Using MACE-MPA-0 in MACE, we vary the biaxial strain in the (001) plane for Mg4Ni3 (C2/m) until its mean nearest-neighbour distance comes to 2.53 Å, within 0.01 Å. We can run the calculations at -4.5, -3, -1.5 and 0 %, and at no other settings.

At 0 %, the first result is 2.50 Å.
Starting from an extreme setting gave a value that is too low. That leaves settings on one side only, and the next run, with -1.5 %, gives 2.51 Å.
From the last two runs, a linear estimate places the target at about -4.5 %. At -4.5 %, the nearest available setting, we obtain 2.55 Å.
A straight line through the last two runs reaches the target at about -3.0 %. The nearest available setting is -3 %, which gives 2.53 Å.
The result lies within the tolerance, and the search is done after four runs.